We look for the biaxial strain in the (010) plane that brings the density of ZrSi (Cmcm) to 5.67 g/cm³. A deviation of 0.01 g/cm³ is allowed. The method is PBE, in Quantum ESPRESSO. The available settings are -2.25, -1.5, -0.75 and 0 %, and no others.

At 0 %, the first run gives 5.60 g/cm³.

At this point the value is too low. The next setting follows from a known fact: stretching a crystal usually lowers its density. So we take -0.75 %. This gives 5.67 g/cm³.

This is within the tolerance. The search ends.